Which strain along the line at right angles to a shortest lattice vector under uniaxial stress gives NbWSeS3 (single layer) a mean nearest-neighbour distance of 2.469 Å, within 0.001 Å? We find out by calculation with PBE in SIESTA 5.4.2. Only the settings -1.5, -0.75, 0, +0.75 and +1.5 % are open to us.

At -0.75 %, the first run yields 2.463 Å.

At this point the value is too low. A known fact helps here: stretching a crystal usually moves its atoms apart. It points the search toward +0.75 %. The value for +0.75 % is 2.469 Å.

The result is close enough to 2.469 Å. The search is complete after two runs.